For CrCd2O4 (I4/mmm), we want the pressure at which its lattice parameter a equals 3.62 Å within 0.01 Å. Runs with PBE in VASP 6.6.1 settle this. Only the settings 0, 5, 10 and 15 GPa were available for the calculations.

Our first run is at 0 GPa, and it comes out at 3.67 Å.

The value so far is too high. Since pressure usually shortens the lattice parameters, the next setting should lie on the side that corrects this, so we try 10 GPa, which gives 3.62 Å. That is close enough to the target of 3.62 Å, and the search stops after two runs.